To find which of 10 crystals that contain carbon reaches a longitudinal speed of sound of 5.767 km/s, to within 0.200 km/s, the candidates go through MACE-MPA-0 calculations in MACE one at a time. Earlier calculations give the volume per atom of each candidate, as listed below.

```json
[
  {"candidate": "In4C3", "structure": "R-3m", "volume per atom (Å³)": 17.3},
  {"candidate": "TiSi3C4", "structure": "P3m1", "volume per atom (Å³)": 11.3},
  {"candidate": "Zr2SeC", "structure": "P6_3/mmc", "volume per atom (Å³)": 16.6},
  {"candidate": "Si7Ge7SnC", "structure": "R3m", "volume per atom (Å³)": 21.0},
  {"candidate": "HfWGeC", "structure": "R3m", "volume per atom (Å³)": 14.6},
  {"candidate": "GePb3C2", "structure": "Cm", "volume per atom (Å³)": 22.7},
  {"candidate": "TiWSiC", "structure": "R3m", "volume per atom (Å³)": 12.9},
  {"candidate": "Sc3InC", "structure": "Pm-3m", "volume per atom (Å³)": 18.7},
  {"candidate": "Ta2NbV2CrC4", "structure": "Pm", "volume per atom (Å³)": 11.4},
  {"candidate": "HfNb4C5", "structure": "R-3m", "volume per atom (Å³)": 11.6}
]
```

Among crystals that contain carbon, a larger volume per atom has mostly gone with a lower longitudinal speed of sound in earlier results, and the search uses this to pick candidates.

Calculated first, HfWGeC yields a longitudinal speed of sound of 4.393 km/s. Since the result is too low, the search turns to HfNb4C5, whose volume per atom is smaller at 11.6 Å³. Its result is 8.025 km/s. A straight-line estimate from the last two runs calls for a volume per atom of around 13.5 Å³. Next comes TiWSiC, the nearest remaining candidate at 12.9 Å³, which gives 5.738 km/s. That is close enough to the target to end the search, after three runs, with this crystal.